## Target lattice parameter c for WSe2 (P6_3/mmc): search over share of Se replaced by S

At which share of Se replaced by S does the lattice parameter c of WSe2 (P6_3/mmc) come to 12.7719 Å, within 0.0300 Å? Calculations with PET-OMat-S+D3(BJ) in UPET 0.3.1 are used to answer this. Calculations are available only at the following settings: 0, 12.5, 50, 87.5 and 100 %.

The search starts at 0 %, with a result of 12.8874 Å. The first run used the extreme setting at one end of the available range, and its value was already too high. Only settings on one side of it could therefore bring the value down, and the next run used 12.5 %, which gave 12.8303 Å. The last step went in the right direction but not far enough. The next run, further on at 50 %, gives 12.6870 Å. The target of 12.7719 Å falls between the results for 12.5 % and 50 %, which are neighbouring settings. Both results miss it by more than the tolerance. The nearest is 12.5 %, which gives 12.8303 Å. On a straight line between the two, the target corresponds to roughly 28 %.

Table of all runs, listed in the order in which they were carried out:

```
share replaced (%)    c (Å)
0                   12.8874
12.5                12.8303
50                  12.6870
```